This section determines the biaxial strain in the (001) plane at which LaIn5Ir (P4/mmm) attains a volume per atom of 24.25 Å³, with a tolerance of 0.03 Å³. All runs use PET-MAD-S 1.6 in UPET. The available runs are limited to -0.8, 0, +0.8 and +1.6 %.

Starting at 0 %, we obtain 24.02 Å³. At this stage the value is too low. Because stretching a crystal usually gives it more volume, the search moves to +0.8 %. The result is 24.24 Å³. The result falls within the tolerance around the target. The search is complete after two runs.